### Crystals of space group Cm screened for a prescribed band gap

Among 13 crystals of space group Cm, the one with a band gap of 2.9 eV, within 0.1 eV, is sought. The band gap is calculated with LDA in CP2K for one candidate at a time. The geometries are those obtained from an earlier relaxation with r2SCAN. For all candidates, the mean atomic mass is available in advance, as listed below.

| candidate | mean atomic mass (u) |
|---|---|
| Mg3ScAl3In2O12 | 29.54 |
| AlGa3SbAs3 | 72.83 |
| In6Sb3As2P | 102.92 |
| Al3InN4 | 31.47 |
| Zr2TiGeO8 | 35.91 |
| Si4GeSn7C4 | 66.50 |
| Al2GaInSbAs3 | 73.13 |
| SnGeSiC | 57.86 |
| Al6Sb3As2P | 59.00 |
| Ga6Sb3As2P | 80.37 |
| LaSc3Bi2O9 | 55.72 |
| Sc3Al3In2N8 | 34.84 |
| AlIn4As4P | 81.69 |

Among crystals of space group Cm, earlier results show that the band gap is mostly smaller where the mean atomic mass is higher. The candidates are chosen with this in mind.

The first candidate is Al2GaInSbAs3, for which a band gap of 0.4 eV is obtained. The last result falls short of the target. A candidate with a lower mean atomic mass is therefore calculated: Al3InN4 (31.47 u), which yields 2.3 eV. A lower mean atomic mass is sought in the next candidate because the last result lies below the target. This leads to Mg3ScAl3In2O12, with 29.54 u, which gives 2.9 eV. The search ends here, since this crystal reaches the target of 2.9 eV within the tolerance after three runs.